Locating a desired work function among films that contain silicon

We screened 10 films that contain silicon for a work function of 4.571 eV, within 0.040 eV, by calculating one candidate at a time with r2SCAN in VASP 6.6.1.

The mean nearest-neighbour distance of each candidate, known from earlier calculations, is listed below.

| candidate | crystal structure | film | mean nearest-neighbour distance (Å) |
|---|---|---|---|
| ZrCuSiP(100) | P4/nmm | 7.1 Å | 2.418 |
| TiTaSi2(11-20) | R-3m | 3.6 Å | 2.440 |
| Pt2Si(10-10) | P-62m | 16.9 Å | 2.411 |
| LaOs2Si2(100) | I4/mmm | 6.3 Å | 2.543 |
| W3Mo2Si10(010) | Fmmm | 7.8 Å | 2.522 |
| Si4C(11-20) | R3m | 5.2 Å | 2.077 |
| HfSi(100) | Pnma | 17.1 Å | 2.557 |
| NiPdSi2(010) | Pmn2_1 | 10.7 Å | 2.334 |
| CoNi2Si6(100) | I4/mmm | 3.8 Å | 2.279 |
| Nb2MoSi6(001) | C222 | 6.5 Å | 2.554 |

For films that contain silicon, earlier results indicated that the work function was mostly smaller when the mean nearest-neighbour distance was larger. The choice of candidates followed this trend.

The calculation for NiPdSi2(010), the first candidate, yielded 4.794 eV. The result exceeded the target, so a candidate with a larger mean nearest-neighbour distance was calculated next. For Pt2Si(10-10), with 2.411 Å, the result was 5.148 eV. With Pt2Si(10-10), the result moved in the wrong direction, which indicated that the mean nearest-neighbour distance was not all that counted. Further candidates were calculated. To lower the result, we selected LaOs2Si2(100), whose mean nearest-neighbour distance of 2.543 Å was larger, and obtained 4.131 eV. A linear estimate from the last two results indicated a mean nearest-neighbour distance of about 2.486 Å. The nearest remaining candidate, W3Mo2Si10(010) (2.522 Å), yielded 4.591 eV. This value fell within the tolerance, so the crystal was accepted and the search was concluded.